Which of these 13 films with (010) faces that contain titanium has a density of states near the Fermi level of 1.58 states/eV per atom, within 0.03 states/eV per atom? We'll check them one by one, using PBEsol in the unnamed code. First, the mean nearest-neighbour distance of each candidate. These come from earlier calculations.

| candidate | crystal structure | film | mean nearest-neighbour distance (Å) |
|---|---|---|---|
| ZrTiSi4(010) | Amm2 | 5.4 Å | 2.5075 |
| Ti2Si2GeC(010) | – | 9 Å, C at the surface | 2.0354 |
| TiVSi4(010) | Amm2 | 3.5 Å | 2.4423 |
| TiTaAl4(010) | Amm2 | 3.9 Å | 2.7295 |
| HfTi2NbN4(010) | C2/m | 7.6 Å | 2.0407 |
| HfTiSiGe(010) | Pm | 12.9 Å | 2.5370 |
| Ti3SeS2(010) | Cm | 9.8 Å | 2.4241 |
| TiVO4(010) | Pc | 13.7 Å | 1.8358 |
| ZrHfTiN3(010) | Imm2 | 4.4 Å | 2.1401 |
| TiSi(010) | Pnma | 7.2 Å | 2.4354 |
| TiIrO4(010) | Cmmm | 6.4 Å | 1.9016 |
| Ti2SiC(010) | Pmc2_1 | 14.1 Å | 2.1781 |
| HfTi(010) | Cm | 4.6 Å | 2.7684 |

In films with (010) faces that contain titanium, earlier results link the two. A larger mean nearest-neighbour distance mostly means a higher density of states near the Fermi level. We let that steer the choice.

For ZrTiSi4(010), the density of states near the Fermi level is 0.81 states/eV per atom. That's our starting point. Below target. Next is HfTi(010), whose mean nearest-neighbour distance is larger, at 2.7684 Å. We get 1.58 states/eV per atom. So this is the crystal we were looking for.